Matching a required formation energy within a set of crystals that contain bromine

This search looked for a crystal among 10 crystals that contain bromine whose formation energy was -1.92 eV/atom to within 0.05 eV/atom. Each candidate was calculated separately with rVV10 in VASP.

Values of volume per atom for each candidate, taken from earlier calculations, were as follows.

```
candidate    structure  volume per atom (Å³)
ZrPtSb2Br2          Pm                27.380
ThCaBr6           Pmma                29.720
TiPBr             P3m1                22.482
AlGaS2Br2         Pmm2                23.206
ThCa2HfBr12       Pmm2                28.861
GaSBr             Pmmn                23.625
CaHfBr6           Pmma                27.725
PaBr3O            C2/m                29.172
CrSBr             Pmmn                22.526
CrGaS2Br2         Pmm2                23.185
```

Earlier results for crystals that contain bromine showed that those with a larger volume per atom mostly had a lower formation energy. This guided the choice of candidates.

1. For the first candidate, CaHfBr6, the calculated formation energy was -1.79 eV/atom.
2. Being too high, the value called for a crystal with a larger volume per atom. ThCa2HfBr12, at 28.861 Å³, was chosen and gave -1.95 eV/atom.

Its result lay close enough to the target of -1.92 eV/atom, so this was the crystal that was looked for.